The task is to set the pressure so that the density of Zr2HfNb2N5 (R3m) is 9.327 g/cm³, give or take 0.020 g/cm³. We use r2SCAN calculations in the unnamed code. The runs are limited to 0, 4, 8, 12 and 16 GPa.

The first result, at 0 GPa, is 8.972 g/cm³. It is known that pressure raises the density. The current value is too low, so the next setting was 8 GPa. This run gave 9.212 g/cm³. A linear estimate from the last two runs gives about 11.8 GPa. The closest setting we have is 12 GPa. The run there gives 9.325 g/cm³. That is close enough to the target of 9.327 g/cm³. The search stops here.